# The minimum optical phonon frequency of crystals of space group R3m: a targeted search

The question addressed here is which of 10 crystals of space group R3m has a minimum optical phonon frequency of 70.4 cm⁻¹, within 3.0 cm⁻¹. The minimum optical phonon frequency is calculated with MACE-MPA-0 in MACE, one candidate at a time. The bulk modulus of each candidate is known from earlier calculations and is listed below.

```
candidate   bulk modulus (GPa)
HfTiWC2                  229.9
Ti7TaC4                  151.7
B5P4N                    172.6
TiAl2Co                  109.8
Ge4SeS7                   59.9
Hf2NiPtSn2               138.2
AlInAs2                   62.4
MgCu4O5                  128.0
InTlP2                    63.5
Li4GaAu2Pb                48.6
```

Earlier results for crystals of space group R3m show that those with a higher bulk modulus mostly have a higher minimum optical phonon frequency. This guides the choice of candidates.

The first candidate is B5P4N, whose minimum optical phonon frequency comes out as 122.9 cm⁻¹. As the value exceeds the target, the next candidate is chosen with a lower bulk modulus. This is InTlP2 (63.5 GPa), which yields 45.7 cm⁻¹. A straight line through the last two results puts the target at a bulk modulus of about 98.4 GPa. TiAl2Co comes nearest among those left, at 109.8 GPa. It gives 69.4 cm⁻¹. This identifies the crystal sought, after three runs.